Which of 12 crystals of space group Pm has a mean nearest-neighbour distance of 2.64 Å, within 0.03 Å? We calculate the mean nearest-neighbour distance with PBE in GPAW, one candidate at a time. The mean atomic mass is already known for every candidate. Here it is:

```
candidate     mean atomic mass (u)
HfGe2N4                         54
Cs2K2Ag2BiSb                   111
HfTiCo3Si3Ge                    62
Ga3AlAs4                        67
TiNiMo2Si4                      51
Sc3InO6                         35
ScNbVMo                         71
SiGe2Sn                         73
Zr3TaSi2Ge2                     82
Ge2TeS                          76
KNaTe2H2                        53
PdPt3Si3Ge                     106
```

Earlier results for crystals of space group Pm link the two properties: a higher mean atomic mass mostly comes with a larger mean nearest-neighbour distance. This holds for crystals of space group Pm, and we use it to guide the choice.

We begin with HfTiCo3Si3Ge and get 2.40 Å.

We are below the target. So we look for a higher mean atomic mass. Ge2TeS, at 76 u, gives 2.56 Å.

The linear estimate from the last two results is a mean atomic mass of about 83 u. Zr3TaSi2Ge2, at 82 u, is the nearest one left. Its result is 2.63 Å.

So the search ends here, after three runs. This is the crystal we wanted.